Among 9 crystals of space group Pm-3m, which one reaches an elastic constant C44 of 51.85 GPa, to within 5.00 GPa? Candidates are calculated one by one with MACE-MPA-0 in MACE 0.3.16.

Below, the candidates are listed with their mean nearest-neighbour distance, taken from earlier calculations.

| candidate | mean nearest-neighbour distance (Å) |
|---|---|
| Nb15Al | 2.855 |
| ZnCo3C | 2.022 |
| V3WC4 | 2.111 |
| Bi | 3.274 |
| HfIn3N4 | 2.346 |
| ScCo3C | 2.053 |
| Y3InO | 2.611 |
| TaV3C4 | 2.127 |
| Zr4C3N | 2.344 |

Earlier results for crystals of space group Pm-3m show that those with a larger mean nearest-neighbour distance mostly have a lower elastic constant C44. This guides the choice of the next candidate.

1. The calculation for Zr4C3N, the first candidate, gives 182.92 GPa.
2. Since the value is too high, a larger mean nearest-neighbour distance is needed. Bi has 3.274 Å and gives 3.35 GPa.
3. Below target. The next choice is Nb15Al, with a smaller mean nearest-neighbour distance of 2.855 Å, giving 7.51 GPa.
4. The value falls short, so I move to Y3InO, where the mean nearest-neighbour distance is smaller (2.611 Å). It gives 49.43 GPa.

That matches the target of 51.85 GPa, and the search stops after four runs.